The task is to find the pressure at which Au2P3 (C2/m) has a lattice parameter c of 4.6221 Å. A deviation of 0.0060 Å is allowed. Each run is a calculation with PET-OMat-S, done in UPET 0.3.1. Only the following settings can be computed: 0, 1.5, 3, 4.5 and 6 GPa.

The first setting is 0 GPa. The value there is 4.7549 Å. The value so far is too high. We know that pressure usually shortens the lattice parameters. So the next setting is 1.5 GPa, on the side this points to. It gives 4.7198 Å. Draw a straight line through the last two results. It meets the target near 5.7 GPa. We run at 6 GPa, the closest setting. The result is 4.6249 Å. This meets the target of 4.6221 Å within the tolerance. The search took three runs.